The task is to find, among 11 crystals of space group Cm, the one with a band gap of 1.346 eV within 0.080 eV. Calculations with PBE in CP2K treat the candidates one by one. The calculations use crystal structures relaxed beforehand with another method, PBEsol. For every candidate, the mean atomic mass is already known and appears in the table.

```
candidate     mean atomic mass (u)
YSc3Al2N6                     30.1
HfSi3Ge2N8                    37.1
Pt6Te5S                      153.4
NbSn3Se2S6                    66.6
YSc3B2N6                      27.5
AlGa2InBi3As                 122.9
GaInSb2                      107.0
YSc3Ga2N6                     37.3
GaInBN3                       39.6
YSc4Al2N7                     30.1
Ta5NbN3                      115.5
```

The search relies on a trend from earlier results for crystals of space group Cm: where the mean atomic mass is higher, the band gap is mostly smaller. The first result, for YSc3Al2N6, is 2.103 eV. Since the value lies above the target, the search picks NbSn3Se2S6, whose mean atomic mass of 66.6 u is higher. It gives 0.000 eV. A straight line through the last two results puts the target at a mean atomic mass of about 43.2 u. Among the remaining candidates, GaInBN3 comes nearest (39.6 u) and gives 1.299 eV. The crystal therefore fits the target, which ends the search.